Which of 8 crystals of space group Pnma that contain silicon has a longitudinal speed of sound of 5.5 km/s, within 0.1 km/s? The longitudinal speed of sound is calculated with PET-OMAD-S in UPET, one candidate at a time.

Each candidate's mean nearest-neighbour distance is known from earlier calculations and appears in the following table.

| candidate | mean nearest-neighbour distance (Å) |
|---|---|
| TiCoSi | 2.37 |
| TiNiSi | 2.38 |
| TiSi | 2.47 |
| TaPdSi | 2.48 |
| TiPdSi | 2.47 |
| NbPdSi | 2.49 |
| ZrMoSi | 2.58 |
| Ca2Si | 3.00 |

Earlier results for crystals of space group Pnma that contain silicon link mean nearest-neighbour distance and longitudinal speed of sound: where the mean nearest-neighbour distance is larger, the longitudinal speed of sound is mostly lower. This rule guides the search. The search starts with NbPdSi, which gives 5.9 km/s. The result is too high. Next is ZrMoSi, whose mean nearest-neighbour distance is larger at 2.58 Å, and it gives 6.6 km/s. Contrary to the rule of thumb, ZrMoSi lands further from the target. Mean nearest-neighbour distance alone does not decide the outcome, and the search continues. Since the value is too high, Ca2Si follows, with its larger mean nearest-neighbour distance of 3.00 Å. The result is 5.5 km/s. This crystal meets the target within the tolerance, which ends the search.